Runs with PBE+D3 in CP2K are used to find the thickness of a hydrogen-capped film with (11-20) faces that brings the minimum direct gap of Si2GeSn (R3m) to 2.1 eV, within 0.1 eV. Before these calculations, all structures had been relaxed with r2SCAN. The choice is limited to 4.1, 6.2, 8.3 and 10.3 Å, since runs are possible only there.

A first run at 8.3 Å yields 1.3 eV. Too low, but a single run gives no direction. A second run at 6.2 Å gives 1.6 eV. The target is still further on, so 4.1 Å comes next. It gives 2.2 eV. This meets the target of 2.1 eV within the tolerance after three runs.

All runs described above are collected here in order.

| thickness (Å) | minimum direct gap (eV) |
|---|---|
| 8.3 | 1.3 |
| 6.2 | 1.6 |
| 4.1 | 2.2 |